Which of 11 crystals that contain ruthenium reaches a mean nearest-neighbour distance of 2.401 Å? A deviation of up to 0.010 Å is accepted. The candidates are calculated one after the other, using PBE in GPAW. The following table gives each candidate with its mean atomic mass, known beforehand.

```
candidate              mean atomic mass (u)
Cu2Ru (antifluorite)                     76
TiRu3 (Immm)                             88
MgRuAs2 (R3m)                            69
NbRuSb (half-Heusler)                   105
RuSi (P2_13)                             65
TaAlCoRu (P4mm)                          92
Co2RhRu (P4/mmm)                         80
Sr2RuSnO6 (C2/m)                         49
BaCuRuAs2 (I-4m2)                        90
Ru4Ge3Pb (R3)                           104
NiRuGe2 (Pmn2_1)                         76
```

Earlier results cover crystals that contain ruthenium. Within this group, the mean nearest-neighbour distance is mostly larger when the mean atomic mass is higher. This trend guides the next choice.

The search starts with Cu2Ru. The calculated mean nearest-neighbour distance is 2.489 Å.

Since the value is too high, RuSi follows. Its mean atomic mass of 65 u is lower. The calculation gives 2.400 Å.

This crystal matches the target of 2.401 Å. The search is complete after two runs.